# Required biaxial strain in the (001) plane for a target volume per atom in Mg4Ni3 (C2/m)

Task: find the biaxial strain in the (001) plane at which the volume per atom of Mg4Ni3 (C2/m) reaches 15.40 Å³, within 0.02 Å³. Calculations use PBEsol in VASP 6.6.1. Runs are possible at -4.5, -3, -1.5 and 0 % only.

Start at 0 %. Result: 15.85 Å³.

It is known that stretching a crystal usually gives it more volume. The value is too high, so −1.5 % is the next setting. It gives 15.67 Å³.

The step was too small. Going further, to −3 %, gives 15.51 Å³.

By a straight line through the last two results, the target lies at about −4.0 %. Closest setting: −4.5 %. It gives 15.41 Å³.

This falls within the tolerance, and the search is done.